### A crystal with a chosen formation energy among crystals of space group Cm

Among 9 crystals of space group Cm, we search for a formation energy of -0.972 eV/atom, with a tolerance of 0.030 eV/atom. The formation energy is calculated for one candidate after another, with PBE+D3(BJ) in GPAW 26.7.0.

For each candidate, the mean atomic mass is known in advance. The values are listed here.

```
candidate   mean atomic mass (u)
Sb4Te5Se                  120.40
HfSn3Se4S4                 81.56
WMo2Se2S4                  73.55
Mo4Se3S5                   65.08
Al2TeSe                    65.13
Nb2WMoS8                   60.17
W3MoSe2S6                  83.15
Bi3SbTe5Se                146.57
Sc3AsTe5Se                 92.68
```

I used a trend from earlier results for crystals of space group Cm. In these, a higher mean atomic mass mostly comes with a higher formation energy.

First we calculate Sb4Te5Se. It gives -0.095 eV/atom.

Since the result is too high, we look for a lower mean atomic mass. Nb2WMoS8 has 60.17 u. Its result is -1.087 eV/atom.

The last two results give a linear estimate of about 67.15 u for the mean atomic mass. Among those left, Al2TeSe is nearest, at 65.13 u. It gives -0.449 eV/atom.

The value is too high, so the next crystal needs a lower mean atomic mass. We try Mo4Se3S5 (65.08 u) and get -0.890 eV/atom.

After four runs, the search did not find the wanted crystal. Its mean atomic mass should lie between 60.17 u and 65.08 u, given the search rule and the results so far. We have no untried candidate with a mean atomic mass in that range. Of the crystals we tried, Mo4Se3S5 came closest, with -0.890 eV/atom.